### The volume per atom of ZrN (rock salt) as a function of biaxial strain in the (001) plane

The question here is which biaxial strain in the (001) plane gives ZrN (rock salt) a volume per atom of 12.04 Å³, within 0.03 Å³, and we settled it with PBEsol calculations in VASP. The available runs are restricted to -1.2, 0, +1.2 and +2.4 %, and intermediate settings were not computed.

Starting at 0 %, we obtain 11.81 Å³.

So far the result is too low. Because stretching a crystal usually gives it more volume, the search continued with +1.2 % and obtained 12.04 Å³.

With this the target of 12.04 Å³ is met within the tolerance, and the search is complete.